# Searching over the share of S replaced by Te for a wanted density of Mg2ZnHgS4 (I-42m)

Our goal is a density of 4.60 g/cm³ for Mg2ZnHgS4 (I-42m), within 0.06 g/cm³, and the setting we can change is the share of S replaced by Te. We find it by running PBEsol calculations in the unnamed code. We cannot choose any setting we like here. The only ones we can run are 0, 25, 50, 75 and 100 %.

To start, we run the calculation at 75 %. It gives 5.16 g/cm³. We are too high so far. A single run does not show which way to go, so a second run at 25 % is needed. It gives 4.57 g/cm³. Because this is within the tolerance, the search is finished after two runs.